Screening of crystals of three elements for a target volume per atom

The task is to find, among 13 crystals of three elements, one whose volume per atom equals 18.2 Å³ within 0.7 Å³. Each candidate is calculated in turn with UPET 0.3.1 at the PET-OMat-S level. The mean atomic mass of each candidate is already known and is listed below.

| candidate | structure | mean atomic mass (u) |
|---|---|---|
| InCuPd | P-6m2 | 95 |
| TiMoN2 | P-6 | 43 |
| Ga3Sb2P | P3m1 | 81 |
| Si3Ge5Pb2 | C2 | 86 |
| Cd6AgAu | R-3m | 122 |
| ScCoTe | half-Heusler | 77 |
| GaIn5P6 | P3m1 | 69 |
| NbCo6W | P4/mmm | 79 |
| LaCrO3 | R-3c | 48 |
| Ba6In5N | R-3c | 118 |
| Al3CuAg | P3m1 | 50 |
| MnAlIn | Fmmm | 66 |
| Ti5MoN6 | C2/m | 35 |

The choice is guided by earlier results for crystals of three elements, in which the volume per atom is mostly larger where the mean atomic mass is higher.

The first candidate is Ti5MoN6, and its volume per atom comes out as 9.7 Å³. As the value lies below the target, MnAlIn is selected, having a higher mean atomic mass of 66 u. It gives 18.4 Å³. The search is ended here, since this crystal is the one sought. It was found after two runs.